Among 10 crystals of space group Pm, one is sought whose bulk modulus equals 181.0 GPa, to within 5.0 GPa. Candidates are calculated one after another with PET-OMat-S, using UPET 0.3.1.

Previous calculations have established the volume per atom of each candidate, and these values are summarized in the table.

| candidate | volume per atom (Å³) |
|---|---|
| Cd3HgSe2S2 | 28.22 |
| ZrSi3Ge2C2 | 15.36 |
| Ga4Sb2AsP | 26.14 |
| ZrTi3Si4 | 15.70 |
| Al3Ga2In3As6P2 | 24.96 |
| CoNi2PtSi4 | 12.85 |
| Zn7CdTe4Se2S2 | 26.43 |
| Ni3Cu2AuSn2 | 14.42 |
| Y4Sc2InBN8 | 14.15 |
| Co8AsP3 | 11.07 |

Among crystals of space group Pm, previous calculations indicate that a larger volume per atom generally accompanies a lower bulk modulus. The search is directed accordingly. The initial candidate, ZrSi3Ge2C2, gives a value of 114.8 GPa. As the result is too low, Co8AsP3 is chosen next, its volume per atom of 11.07 Å³ being smaller. It produces 190.4 GPa. The last two results, taken along a straight line, suggest a volume per atom near 11.60 Å³. Among those not yet calculated, CoNi2PtSi4 comes closest at 12.85 Å³. Its result is 174.9 GPa. The search ended without a match. The results obtained and the rule that guided the search indicate that the sought crystal would have a volume per atom between 11.07 Å³ and 12.85 Å³, yet none of the remaining candidates falls within that range. The closest result was that of CoNi2PtSi4, at 174.9 GPa.